## Screening crystals that contain oxygen by elastic constant C11

Question: which of 12 crystals that contain oxygen has an elastic constant C11 of 132.86 GPa, within 10.00 GPa? We calculate the elastic constant C11 one candidate at a time, using LDA in SIESTA 5.4.2. Earlier calculations cover the volume per atom of each candidate. The values are collected in this table.

| candidate | volume per atom (Å³) |
|---|---|
| CaTiO3 (cubic perovskite) | 11.062 |
| SrGeO3 (cubic perovskite) | 10.925 |
| Sr2TiNbO6 (P4/mmm) | 12.154 |
| Na3LiO2 (R-3m) | 17.229 |
| Mg4SiSnO8 (F-43m) | 10.232 |
| ZnSnO2 (I4mm) | 15.681 |
| YAsO4 (I4_1/amd) | 12.789 |
| WO3 (P4/nmm) | 13.610 |
| TaAgO3 (cubic perovskite) | 12.009 |
| ZnCdO2 (P3m1) | 13.378 |
| TiSiO4 (F-43m) | 20.235 |
| Ba2LiBrO6 (Fm-3m) | 12.510 |

Among crystals that contain oxygen, a larger volume per atom mostly goes with a lower elastic constant C11. This comes from earlier results. It helps us pick the next candidate.

1. We start with YAsO4. The result is 271.71 GPa.
2. Too high. We move to a larger volume per atom and try ZnSnO2 (15.681 Å³). The result is 127.80 GPa.

This crystal matches the target within the tolerance. The search is done.